The task is to find the pressure that brings the maximum zone-centre phonon frequency without LO shift of H4C5 (P2_1/c) to 3114 cm⁻¹ within 2 cm⁻¹. I use rVV10 in the unnamed code for each run. Only the following settings can be computed: 0, 0.5, 1 and 1.5 GPa.

A first run at 0.5 GPa yields 3117 cm⁻¹. Since the result is too high and a single run shows no direction, I add a run at 1 GPa. It yields 3124 cm⁻¹. The last step went the wrong way, so I try 0 GPa on the other side. It gives 3109 cm⁻¹. Between the neighbouring settings 0 GPa and 0.5 GPa the result passes the target of 3114 cm⁻¹, but neither comes close enough. The nearest is 0.5 GPa at 3117 cm⁻¹. Interpolating linearly, I estimate the target would be reached at about 0.31 GPa.